**LiCoSeO (R3m): finding the pressure that gives the wanted maximum zone-centre phonon frequency without LO shift**

Here we look for a pressure that brings the maximum zone-centre phonon frequency without LO shift of LiCoSeO (R3m) to 400 cm⁻¹. The tolerance is 2 cm⁻¹. The runs use PBEsol in Quantum ESPRESSO 7.5. Only a fixed set of settings can be run: 0, 1.5, 3, 4.5 and 6 GPa.

We start at 6 GPa. The result is 430 cm⁻¹. The first run sat at one end of the settings, and the value was too high. There is nowhere to go but the other way. So the next run uses 3 GPa, which gives 410 cm⁻¹. A straight line through the last two runs reaches the target at about 1.5 GPa. The nearest available setting is 1.5 GPa. It gives 401 cm⁻¹. Good, that is within the tolerance. No more runs are needed.